**Screening crystals of three elements for a target elastic constant C44**

The aim is to find, among 8 crystals of three elements, one with an elastic constant C44 of 55 GPa within 2 GPa. Candidates are calculated one by one using PET-OMat-S+D3(BJ) in UPET. For reference, the table below lists the volume per atom of every candidate, taken from earlier calculations.

| candidate | volume per atom (Å³) |
|---|---|
| LiZnAs (half-Heusler) | 16.740 |
| Zr2SeS3 (P3m1) | 22.486 |
| Ga3In2N5 (R3m) | 13.179 |
| Zn5Te3Se2 (I-4m2) | 25.932 |
| Lu2ZnS4 (spinel) | 21.996 |
| Ge3SeS5 (P3m1) | 20.236 |
| InPS4 (I-4) | 23.587 |
| CsHgSb (P6_3/mmc) | 40.244 |

Earlier results for crystals of three elements show that those with a larger volume per atom mostly have a lower elastic constant C44, and this guides the choice of the next candidate. The first candidate is Ga3In2N5, with a calculated elastic constant C44 of 68 GPa. The result lies above the target. We therefore move to a larger volume per atom and try LiZnAs (16.740 Å³), which gives 55 GPa. The value is close enough to 55 GPa, so this is the crystal required.